Using VASP with PBE+D3, runs at several settings were made to find the pressure at which the minimum direct gap of MgGe2PbN4 (Cm) is 1.293 eV, within 0.005 eV. For the structures, I used geometries that had been relaxed earlier with PBE. Only the settings 0, 2.5, 5, 7.5 and 10 GPa were available for the runs.

A first run was made at 7.5 GPa and gave 1.305 eV. The result is above the target, but with only one run it is not clear in which direction to change the setting, so I ran a second calculation at 10 GPa, giving 1.292 eV. As this falls within the allowed deviation from 1.293 eV, the search stopped here, having taken two runs in total. From interpolation between the runs, the setting that gives exactly 1.293 eV is about 9.81 GPa.